A search among crystals that contain oxygen for a crystal with a given mean nearest-neighbour distance

This search looks among 15 crystals that contain oxygen for one whose mean nearest-neighbour distance is 2.116 Å within 0.020 Å, calculating candidates one by one with PET-OMat-S in UPET. The mean atomic mass is already known for every candidate and is listed in the table below.

\begin{tabular}{lr}
\hline
candidate & mean atomic mass (u) \\
\hline
SiGeO4 (P1) & 27.5 \\
KLaFeBiO6 (F-43m) & 53.9 \\
Sr2SiCO6 (R32) & 31.1 \\
NaVSO2 (P4/mmm) & 27.6 \\
Sr2TiBiO6 (Fm-3m) & 52.8 \\
MgAlPO5 (P2\_1/c) & 20.3 \\
Ba2Zr2Ti3O12 (R-3) & 41.7 \\
ScGa3O6 (Cm) & 35.0 \\
K3CrAgSeO8 (P3m1) & 34.6 \\
SrBiSbO6 (P312) & 57.2 \\
TiWO5 (Amm2) & 44.5 \\
Li7SbO6 (R3) & 19.0 \\
Sc2AlFeO6 (R-3) & 26.9 \\
LiInW2O8 (C2/c) & 51.5 \\
RuBiO3 (R3c) & 71.6 \\
\hline
\end{tabular}

Earlier results for crystals that contain oxygen show that those with a higher mean atomic mass mostly have a larger mean nearest-neighbour distance, and this guided the choice of candidates.

1. Starting with LiInW2O8, the calculated mean nearest-neighbour distance is 1.924 Å.
2. Since the result lies below the target, we turn to a crystal with a higher mean atomic mass, namely RuBiO3 (71.6 u), which yields 2.123 Å.

The search thus ends with this crystal as the one that was sought.